Question: at which pressure does the density of LiF (rock salt) reach 2.872 g/cm³, within 0.009 g/cm³? Calculations with r2SCAN in VASP 6.6.1 answer it. Runs are possible only at the following settings: 0, 1.5, 3, 4.5 and 6 GPa.

First run: 0 GPa, giving 2.735 g/cm³. So far the value is too low, and pressure raises the density. Hence the next run uses 1.5 GPa. Result: 2.782 g/cm³. The last two runs give a linear estimate of about 4.4 GPa. At 4.5 GPa, the nearest available setting, the result is 2.874 g/cm³. That is within the tolerance. The search stops here, after three runs.